## Biaxial strain in the (0001) plane and the mean nearest-neighbour distance of BN (P6_3/mmc)

The task is to find the biaxial strain in the (0001) plane that brings the mean nearest-neighbour distance of BN (P6_3/mmc) to 1.48 Å. A deviation of up to 0.01 Å is accepted. We use LDA in GPAW 26.7.0. Only the settings -2.4, -1.2, 0, +1.2 and +2.4 % are available for runs.

First, a run at 0 %. It gives 1.44 Å.

A value that is too low calls for a change of setting. Since stretching a crystal usually moves its atoms apart, the change went toward +1.2 %. This gave 1.45 Å.

The value moved the right way but has not reached the target. We continue to +2.4 %. It yields 1.47 Å.

This is close enough to the target of 1.48 Å. The search stops here.